Biaxial strain in the (010) plane as a route to a target in-plane stress in CsYCdSe3 (Cmcm)

The biaxial strain in the (010) plane is varied until the in-plane stress of CsYCdSe3 (Cmcm) comes to −1.62 GPa, within 0.10 GPa. The runs use AM05 in SIESTA. Runs can only be done at -2, -1, +1 and +2 %.

The search starts at −1 %. The result is −0.75 GPa. The current result is too high, and more stretching needs more tensile stress. The search therefore continues with −2 %, which gives −1.56 GPa. This result is close enough to the target, so no further run is needed.